Effect of number of layers on the band gap of PbO (P4/nmm)

Target: a band gap of 2.69 eV for PbO (P4/nmm), within 0.06 eV. Setting varied: number of layers. Method: PBEsol in GPAW 26.7.0. Before these calculations, all structures had been relaxed with rev-vdW-DF2. Only the settings 1, 2, 3 and 5 layers can be used here, so any value in between has to be judged from these runs.

A first calculation at 3 layers returns 1.57 eV. The value is below the target. With only one point we cannot tell the direction, so we try 5 layers, which gives 1.37 eV. The value moved away from the target, so we reverse and try 2 layers. The result is 1.89 eV. Right direction, not far enough. At 1 layer, further along, we get 2.65 eV. This falls inside the tolerance, so no further runs are needed. In total the search took four runs.